Here the task is to pick, out of 12 crystals that contain iron, one whose transverse speed of sound is 3.0 km/s, within 0.1 km/s. Each candidate is run separately with PET-OMat-S in UPET.

Already known for every crystal is the mean atomic mass, given in the table below.

```
candidate          mean atomic mass (u)
FeNi2Pt (Pmmm)                    92.08
Mn2Fe5Co (C2/m)                   56.00
MnFeCoPd (Pmmm)                   69.03
ZrFe6Ge4 (R-3m)                   65.16
YFeNiSi2 (I-4m2)                  51.92
FeCoPdRh (Pmmm)                   81.03
In2FeS4 (spinel)                  59.10
ScFe2RuO6 (R3)                    35.37
FeNiPt2 (P3m1)                   126.17
Fe3Co2Pd (P4/mmm)                 65.30
FeCoPd2 (P4/mmm)                  81.90
FeCo2Ni (I4/mmm)                  58.10
```

To pick the next candidate, it helps that earlier results for crystals that contain iron show the transverse speed of sound mostly falling as the mean atomic mass rises: a higher mean atomic mass tends to mean a lower transverse speed of sound.

Starting with In2FeS4, the result is 2.6 km/s.

Too low. Moving to a lower mean atomic mass, the next candidate is ScFe2RuO6 at 35.37 u, giving 3.5 km/s.

The last two results, joined by a straight line, reach the target at a mean atomic mass of about 48.55 u. So next is YFeNiSi2, with 51.92 u, giving 4.0 km/s.

Against expectation, YFeNiSi2 lands further from the target, which shows that mean atomic mass isn't the only factor. With the last result too high, FeCo2Ni follows (mean atomic mass 58.10 u, which is higher), and it gives 3.1 km/s.

This crystal matches 3.0 km/s within tolerance, which ends the search.